The aim here is to find the pressure at which WMoS4 (P-6m2) attains a band gap of 1.150 eV, to within 0.005 eV. The answer comes from calculations with G0W0@LDA, run in ABINIT. The crystal structures used here had previously been relaxed with PBE+D3(BJ). Within this study, a crystal can be computed at 0, 0.5, 1 and 1.5 GPa only.

The search begins at 0 GPa, where the result is 1.203 eV. With the extreme setting of the first run giving too high a result, every remaining candidate lay on a single side of it. Of these, 1 GPa was tried next, and the calculation returned 1.153 eV. That is close enough to the target of 1.150 eV, so the search stops after two runs.